At what biaxial strain in the (001) plane does the mean nearest-neighbour distance of K2PtBr4 (P4/mmm) reach 2.768 Å, within 0.001 Å? Calculations with PET-OMat-S in UPET are used to answer this. Calculations are available only at 0, +0.8, +1.6 and +2.4 %.

The first run, at 0 %, gives 2.756 Å. The value so far is too low. Since stretching a crystal usually moves its atoms apart, the next setting is +1.6 %, which gives 2.765 Å. The last two runs, joined by a straight line, point to about +2.13 %. At +2.4 %, the nearest available setting, the result is 2.769 Å. The target value 2.768 Å is reached within the tolerance, which ends the search.